## Searching crystals of space group Cmmm for a wanted formation energy

The search runs over 10 crystals of space group Cmmm. The target formation energy is -0.253 eV/atom, within 0.060 eV/atom. One candidate at a time gets a PBE calculation in Quantum ESPRESSO.

One thing is known in advance: the mean atomic mass. This table gives it for each candidate.

| candidate | mean atomic mass (u) |
|---|---|
| NbIrW2O8 | 65.1 |
| SrNi4PbO6 | 52.1 |
| Al2CoCuRu2 | 63.1 |
| FeCoPd2 | 81.9 |
| La2CdCu2 | 103.5 |
| MgMnF4 | 25.9 |
| Mg5ZnSe6 | 55.1 |
| Nb2IrRuO8 | 50.6 |
| Ta4CN3 | 97.2 |
| VBiN2F2 | 54.3 |

Here is a rule of thumb for crystals of space group Cmmm. When the mean atomic mass is higher, the formation energy is mostly higher, too. Earlier results support this, and we use it to choose. The first candidate is Ta4CN3. Its formation energy comes out at -0.842 eV/atom. That is too low. So we want a crystal whose mean atomic mass is higher. We take La2CdCu2, with a mean atomic mass of 103.5 u. It gives -0.275 eV/atom. This is close enough to -0.253 eV/atom. So this crystal is the one we wanted.